Goal: a transverse strain of 0.46 % for TiW (CsCl type), within 0.09 %, set by strain along [111] under uniaxial stress. All runs are PBEsol calculations in SIESTA 5.4.2. The available settings are limited to -2.4, -1.2, +1.2 and +2.4 %. No other values can be run.

At +1.2 %, the result is -0.47 %. The current value is too low, and a crystal that is stretched in one direction usually shrinks across it. The search therefore moves to -2.4 %. The result there is 0.96 %. The last two runs, joined by a straight line, meet the target at roughly -1.1 %. The next run is at -1.2 %: 0.45 %. The result lies within the tolerance, and no further runs are needed.